Among 14 crystals of space group C2, a crystal with a density of 3.072 g/cm³, within 0.200 g/cm³, was sought by calculating the density of one candidate after another with SevenNet-l3i5 in SevenNet. Each candidate's mean atomic mass, which is known in advance, appears in the following table.

```
candidate	mean atomic mass (u)
Si5Ge6Pb	65
NiSi	43
TaNbCN	75
Si2GeSnO8	31
Al3Ga2Sb5	83
TiSi2O6	22
Si3SnO8	28
KLiTaNbO6	42
Al7As4P3	42
YSc4GaN6	35
Na4IrRuO6	40
LuYTa2O8	63
LaScNb2O8	41
Sr3Cu2PbO6	58
```

The choice was guided by earlier results for crystals of space group C2, in which a higher mean atomic mass usually accompanied a higher density.

1. Starting with NiSi, the calculation gives a density of 6.378 g/cm³.
2. The result lies above the target, and the search moves to a lower mean atomic mass. For Si3SnO8 (28 u) the calculation yields 2.783 g/cm³.
3. A straight line through the last two results puts the target at a mean atomic mass of about 29 u. Of the remaining candidates, Si2GeSnO8 comes closest with 31 u, and it gives 3.193 g/cm³.

Its result meets the target of 3.072 g/cm³ within the tolerance, which identifies it as the crystal sought.